We searched for the biaxial strain in the (0001) plane at which SiSn (wurtzite) had a density of 4.32 g/cm³, allowing a deviation of 0.01 g/cm³. All runs used r2SCAN in VASP 6.6.1. We restricted ourselves to 0, +0.75, +1.5 and +2.25 %, because no calculations could be carried out at any other setting.

Our first run was at +0.75 %. It gave 4.43 g/cm³.

At this point the value was too high. We knew that stretching a crystal usually lowers its density, so we chose +1.5 % as the next setting, on the side that this pointed to. It gave 4.37 g/cm³.

A straight line through the last two runs reached the target at about +2.13 %. The nearest setting available was +2.25 %, which gave 4.32 g/cm³.

This was within the tolerance, so the search stopped here.